## Search for the pressure at which Fe2TeS6 (P4_2/mnm) reaches a set lattice parameter c

Using UPET 0.3.1 with PET-OMat-S, I determine at which pressure the lattice parameter c of Fe2TeS6 (P4_2/mnm) is 10.946 Å, to within 0.020 Å. The set of settings I can compute is fixed to 0, 5, 10, 15 and 20 GPa, and no other setting can be checked.

I begin with a run at 10 GPa and obtain 10.827 Å. The result so far is too low. Since pressure usually shortens the lattice parameters, I move to 5 GPa, which gives 10.941 Å. This is within the tolerance, so I stop here.